The task was to determine the biaxial strain in the (110) plane that brings the density of PbTiO3 (P4mm) to 7.87 g/cm³ within 0.02 g/cm³. I used PBEsol in VASP for this. Please keep in mind that the runs are restricted to -2, -1, 0, +1 and +2 %.

At 0 %, the first calculation gave 8.00 g/cm³. It is known that stretching a crystal usually lowers its density. As the value was too high, the next run used +2 %, and the result was 7.76 g/cm³. A linear estimate from the last two runs places the target at about +1.1 %. I ran the nearest available setting, +1 %, and obtained 7.88 g/cm³. With this result the target is met within the tolerance, after three runs.